I search for the biaxial strain in the (001) plane that gives La2Ti2O7 (Cmc2_1) a mean nearest-neighbour distance of 1.975 Å, within 0.001 Å. The runs use PBE in VASP. I can run the calculations at -2.25, -1.5, -0.75 and 0 % and at no other settings.

The first run, at -1.5 %, gives 1.970 Å. The value so far is too low. Since stretching a crystal usually moves its atoms apart, I move to -0.75 %, which gives 1.975 Å. This lies within the tolerance, so I stop the search.